The task is to pick from 13 crystals of space group P4/mmm that contain oxygen the one whose maximum zone-centre phonon frequency without LO shift comes within 10 cm⁻¹ of 296 cm⁻¹. Calculations with r2SCAN in VASP are run for one candidate at a time.

The table below lists, for each candidate, the volume per atom obtained in earlier calculations.

```
candidate  volume per atom (Å³)
InBi2BrO4                16.941
La2ScAlO6                12.026
AgHgO                    18.073
SrAgO2                   14.856
BaSrO2                   19.693
BaPbO2                   19.563
Ba2TiNbO6                13.309
InSb2BrO4                15.803
TiPbSeO2                 16.495
SrAuO2                   15.170
TiPbSO2                  15.336
MgScNO                   10.604
SrCuO2                   13.236
```

Earlier results for crystals of space group P4/mmm that contain oxygen show that volume per atom and maximum zone-centre phonon frequency without LO shift mostly move in opposite directions, so that a larger volume per atom tends to go with a smaller value of maximum zone-centre phonon frequency without LO shift. We use this to guide the choice among the candidates.

For MgScNO, our first candidate, the result is 558 cm⁻¹. Since the result is too high, we choose InSb2BrO4, whose volume per atom of 15.803 Å³ is larger. The calculation gives 569 cm⁻¹. This time the rule of thumb fails: InSb2BrO4 lies further from the target than before, so the volume per atom cannot be all that counts. The search continues. Since the result is too high, we choose BaSrO2, whose volume per atom of 19.693 Å³ is larger. The calculation gives 296 cm⁻¹. This crystal is therefore the one we were looking for.